Target: a density of 6.18 g/cm³, within 0.10 g/cm³, among 15 crystals of space group P6_3/mmc that contain sulfur. Candidates are computed in turn with PBE in VASP 6.6.1.

Known mean atomic mass of the candidates:

```
candidate  mean atomic mass (u)
TiS2                      37.33
Ti2TeS                    63.85
RuS2                      55.06
LiPS3                     26.82
CdS                       72.23
Mg3CdS2                   41.57
GaS3                      41.48
MoS                       64.00
BiS3                      76.29
SbS2                      61.96
CrB3S2                    24.76
Sn2TeS                    99.27
GaTlS3                    74.06
ZnS                       48.72
SiBiS                     89.71
```

Among crystals of space group P6_3/mmc that contain sulfur, those whose mean atomic mass is higher have mostly shown a higher density in earlier results. The search uses this as a guide. The first candidate, CrB3S2, gives 4.14 g/cm³. Since the result falls short of the target, the next candidate is chosen with a higher mean atomic mass. This is RuS2, with a mean atomic mass of 55.06 u, and its calculation yields 4.72 g/cm³. The result is too low. Next comes BiS3, whose mean atomic mass is higher (76.29 u). It gives 6.21 g/cm³. That matches the target of 6.18 g/cm³, so this is the crystal sought, found after three runs.